**Screening crystals of space group P-43m for a wanted value of the elastic constant C12**

The elastic constant C12 is to be calculated with PBEsol in GPAW, one crystal at a time, until one of 9 crystals of space group P-43m is found with a value of 70.20 GPa, within 3.00 GPa.

The formation energy of each candidate is known from earlier calculations and is listed in the table below.

| candidate | formation energy (eV/atom) |
|---|---|
| B4SbAs3 | 0.11 |
| Sn5C3 | 0.94 |
| BaLi3GaTe4 | −0.68 |
| Si5C3 | 0.17 |
| SrLi3GaTe4 | −0.70 |
| Ge5C3 | 0.60 |
| ZnCd3S4 | −0.68 |
| Ge5Sn3 | 0.04 |
| Zn4Te3Se | −0.45 |

Among crystals of space group P-43m, a higher formation energy has mostly gone together with a higher elastic constant C12 in earlier results. The search uses this as a guide.

1. The first run is for Zn4Te3Se and gives 41.68 GPa.
2. Since the value is too low, the next crystal should have a higher formation energy. The choice is B4SbAs3, at 0.11 eV/atom, and it yields 67.73 GPa.

That is within the tolerance, so this is the crystal the search was meant to find.